Which pressure brings the volume per atom of Nb5CN4 (R-3m) to 10.77 Å³? We accept anything within 0.04 Å³. To find out, we run PET-MAD-S 1.6 in UPET. Nothing between the listed points is computed. The available settings are 0, 5, 10 and 20 GPa.

We start at 0 GPa. The result is 10.99 Å³. The value came out too high. What we know is that pressure lowers the volume per atom. So 10 GPa is the sensible next step. It gives 10.60 Å³. From a straight line through the last two runs, the target sits at roughly 5.6 GPa. Running at 5 GPa, the closest option, gives 10.79 Å³. This is close enough to 10.77 Å³. We are done, after three runs.